# Finding a crystal with a target minimum direct gap among crystals of space group P4/mmm

The aim is to find, among 9 crystals of space group P4/mmm, one with a minimum direct gap of 1.459 eV to within 0.100 eV. Each candidate is calculated in turn with HSEsol in the unnamed code. Structures used here come from earlier relaxations with PBEsol.

We start from the mean atomic mass of each candidate, already available and shown below.

```
candidate   mean atomic mass (u)
CaPb3Se2S2                 110.5
Ba2ScNbO6                   50.9
BaCaSn2O6                   51.1
BaCaZr2O6                   45.6
Cd2SeS                      84.0
Sr2ZrTiO6                   41.0
Sr2TiSnO6                   43.8
Mg5ZnSe6                    55.1
Mg2ZnCdO4                   36.3
```

The choice is guided by earlier results for crystals of space group P4/mmm: where the mean atomic mass is higher, the minimum direct gap is mostly smaller.

The first result, for Sr2TiSnO6, is 3.850 eV. Since the value is above the target, we turn to Mg5ZnSe6, with a higher mean atomic mass of 55.1 u. It returns 1.791 eV. The result exceeds the target. We move to a higher mean atomic mass and take Cd2SeS (84.0 u), which yields 1.441 eV. This crystal falls within the tolerance and is therefore the match. The search took three runs.